Lattice parameter c of MgGeO3 (R-3) as a function of pressure

Search log for MgGeO3 (R-3): which pressure gives a lattice parameter c of 13.51 Å, with a tolerance of 0.02 Å? Each point is a PBEsol calculation in VASP. Only 0, 4, 8 and 12 GPa are available as settings for the runs.

Run 1, at 4 GPa, comes out at 13.63 Å. Because pressure usually shortens the lattice parameters, a value that is too high means stepping toward 8 GPa. Result: 13.51 Å. That is within tolerance, so the search stops here.